Which of 11 crystals that contain gallium has a band gap of 1.586 eV, within 0.060 eV? We calculate the band gap for one candidate at a time, with PBE in GPAW. We take the structures as relaxed with PBEsol.

We already know the mean atomic mass for each candidate:

| candidate | structure | mean atomic mass (u) |
|---|---|---|
| AlGa7As6P2 | Cm | 64 |
| GaAu6Si2 | P-62m | 145 |
| AlGaSbAs | Pm | 73 |
| GaInB2N4 | I-4 | 33 |
| Al5GaSb3As3 | Pm | 66 |
| GaAlP2 | Pmn2_1 | 40 |
| Y3Sc2GaN6 | Cm | 43 |
| GaInTe3 | R32 | 113 |
| Ga3InN4 | P-43m | 48 |
| GaInSbN | Pm | 80 |
| Al2GaP3 | P3m1 | 36 |

Among crystals that contain gallium, a higher mean atomic mass mostly goes with a smaller band gap, as earlier results show. This guides our next pick. We start with AlGaSbAs. The result is 0.240 eV. Too low. Al2GaP3 has a lower mean atomic mass, 36 u. Its result is 1.570 eV. That matches the target of 1.586 eV, and we stop here after two runs.